We looked among 11 films with (010) faces for one whose surface energy came to 2.330 J/m², within 0.060 J/m², calculating one candidate after another with MACE-MPA-0+D3(BJ) in MACE. Previous calculations supplied the starting point, namely the mean nearest-neighbour distance of each candidate, listed here.

```
candidate       crystal structure    film  mean nearest-neighbour distance (Å)
GaAlAs2(010)                   Cm   6.0 Å                                 2.44
Ge2SiN4(010)               P2_1/m   7.6 Å                                 1.74
Ga2AsP(010)                    Cm  11.7 Å                                 2.37
TaInO4(010)                  P2/c  11.6 Å                                 1.96
IrAs2(010)                 P2_1/c   9.1 Å                                 2.42
GaIn2AsP2(010)               Imm2  12.3 Å                                 2.45
ZrTiPb2O6(010)               Amm2  16.1 Å                                 2.05
Na2PbO2(010)           P2_12_12_1  10.1 Å                                 2.23
Ga3SbAs2(010)                  Cc   3.6 Å                                 2.49
Ga3In2As5(010)                 Cm   6.2 Å                                 2.48
ZrO2(010)                  P2_1/c   7.8 Å                                 2.04
```

Among films with (010) faces, a larger mean nearest-neighbour distance had mostly gone together with a lower surface energy in earlier results. The search made use of this. The search began with Ga3SbAs2(010), which gave 0.634 J/m². The value was too low, pointing to a smaller mean nearest-neighbour distance. The next candidate, TaInO4(010) with 1.96 Å, gave 1.074 J/m². With the result too low, the next pick was Ge2SiN4(010), whose mean nearest-neighbour distance was smaller at 1.74 Å. It gave 2.343 J/m². This was the crystal in question, since its value lay within the tolerance of the target.